The search is among 15 elemental crystals. The target is a shear modulus of 68.46 GPa, within 7.00 GPa. Calculations are made singly, with EAM in LAMMPS. Earlier work provides volume per atom for each candidate, as listed in the following table.

| candidate | structure | volume per atom (Å³) |
|---|---|---|
| Zr | hcp | 23.404 |
| Ru | fcc | 14.312 |
| Ru | hcp | 13.581 |
| Zr | fcc | 23.266 |
| Au | hcp | 17.032 |
| Fe | bcc | 11.770 |
| Mo | bcc | 15.630 |
| Ta | bcc | 18.010 |
| Re | hcp | 14.709 |
| Au | P6_3/mmc | 17.007 |
| Pt | R-3m | 15.069 |
| Re | fcc | 14.793 |
| Co | fcc | 11.172 |
| Mg | C2/m | 22.748 |
| Mg | P6_3/mmc | 22.732 |

Earlier results for elemental crystals show that those with a larger volume per atom mostly have a lower shear modulus. This is used to guide the choice.

1. For Ru (fcc), taken first, a shear modulus of 208.88 GPa is found.
2. The result is too high. A larger volume per atom is therefore sought. Mg (P6_3/mmc) is chosen (22.732 Å³), and it gives 18.57 GPa.
3. The result is too low. A smaller volume per atom is therefore sought. Ta is chosen (18.010 Å³), and it gives 68.18 GPa.

This crystal meets the requirement. The search is finished after three runs.